The task: find, among 11 crystals of space group Fmm2, one with a density of 14.0 g/cm³, to within 0.2 g/cm³. Each candidate is calculated separately with PET-OMAD-S in UPET.

For every candidate, we already know the mean atomic mass:

| candidate | mean atomic mass (u) |
|---|---|
| Ba4Mg2In2Si3Ge | 82 |
| Al2In2As3P | 67 |
| Mg2Pb2Te3Se | 116 |
| Al8Bi2Sb3As3 | 76 |
| Na3As2PI2 | 63 |
| Zr3WSi2 | 86 |
| Ga2Tl2Te3Se | 126 |
| NiCuRu | 74 |
| Ag2AuSn3 | 128 |
| Ta3WSi2 | 130 |
| Cs2SnI3Br3 | 112 |

We use a trend from earlier results. In crystals of space group Fmm2, the density is mostly higher when the mean atomic mass is higher.

First candidate: Zr3WSi2. Result: 8.2 g/cm³. This is too low. So the next crystal should have a higher mean atomic mass. We take Ta3WSi2, with mean atomic mass 130 u. It gives 14.1 g/cm³. This is the crystal we wanted. It took two runs.